Which of these 11 bismuth-doped crystals that contain tin has a substitution energy of 1.74 eV, give or take 0.09 eV? One candidate at a time, PBEsol calculations in the unnamed code answer that.

For each candidate, the distance to the site's neighbours is available from earlier calculations:

```
candidate   crystal structure                      defect  mean distance to neighbours (Å)
Sr3SnO                  Pm-3m  Bi-doped, cell of 35 atoms                            3.639
Si7Sn3                    R3m  Bi-doped, cell of 40 atoms                            2.675
Sr2SnO4                  Cmce  Bi-doped, cell of 28 atoms                            2.204
Sn2PbSe2S                P3m1  Bi-doped, cell of 24 atoms                            2.927
Ga4SnSb2Se              I-42m  Bi-doped, cell of 40 atoms                            2.707
SiSn                      R3m  Bi-doped, cell of 32 atoms                            2.869
CdSnO3                   Pnma  Bi-doped, cell of 40 atoms                            2.184
SnPb5Te4S2                 Pm  Bi-doped, cell of 24 atoms                            3.056
Si5Ge6Sn                 P3m1  Bi-doped, cell of 48 atoms                            2.696
IrSn2                fluorite  Bi-doped, cell of 24 atoms                            2.811
SnPbSe2                    P1  Bi-doped, cell of 24 atoms                            2.987
```

The choice is guided by a trend seen in earlier results for bismuth-doped crystals that contain tin: a larger distance to the site's neighbours mostly goes with a lower substitution energy. First up is Bi-doped Sr2SnO4, which gives 2.95 eV. With the last result too high, Bi-doped Ga4SnSb2Se follows (distance to the site's neighbours 2.707 Å, which is larger), and it gives 0.40 eV. The value falls short, so the choice falls on Bi-doped Si7Sn3, which has a smaller distance to the site's neighbours of 2.675 Å. It gives 1.00 eV. Unfortunately the search came up empty. What I have so far, combined with the rule used to pick candidates, says the wanted distance to the site's neighbours lies between 2.204 Å and 2.675 Å. None of the untried candidates falls in that range. Closest was Bi-doped Si7Sn3, at 1.00 eV.